**Adjusting strain along [0001] under uniaxial stress to reach a set maximum zone-centre phonon frequency without LO shift for CrSi2 (P6_422)**

Objective: a maximum zone-centre phonon frequency without LO shift of 501.0 cm⁻¹ ± 2.0 cm⁻¹ for CrSi2 (P6_422), reached by adjusting the strain along [0001] under uniaxial stress. Method: r2SCAN, run in GPAW. The search is confined to -2.4, -1.2, 0, +1.2 and +2.4 %, since runs are possible at these settings only.

The first run, at 0 %, gives 490.3 cm⁻¹. This is too low, and the direction is not yet known. A second run at −1.2 % gives 500.2 cm⁻¹. This agrees with the target within tolerance, which ends the search.